Among 10 crystals of space group P4mm, one with a minimum direct gap of 0.347 eV, within 0.060 eV, was searched for by calculating candidates one by one with r2SCAN+rVV10 in VASP 6.6.1. For each candidate, the table below lists the mean nearest-neighbour distance from earlier calculations.

| candidate | mean nearest-neighbour distance (Å) |
|---|---|
| MgCdSn2O4 | 2.13 |
| ZnCdPb2O4 | 2.18 |
| MgCdPb2O4 | 2.18 |
| LiNbO3 | 1.94 |
| MgSnS2 | 2.53 |
| GePbO2 | 2.12 |
| Pb4TeSe3 | 3.04 |
| MgCdGe2O4 | 2.05 |
| MgGeO3 | 1.86 |
| ZnPb3O4 | 2.20 |

Earlier results for crystals of space group P4mm show that those with a larger mean nearest-neighbour distance mostly have a smaller minimum direct gap, and this trend guided the choice of candidates.

Starting with MgSnS2, we obtain a minimum direct gap of 1.544 eV. With the value above the target, we turned to Pb4TeSe3, whose mean nearest-neighbour distance is larger at 3.04 Å, giving 0.386 eV. This crystal is therefore the one sought, and the search ended after two runs.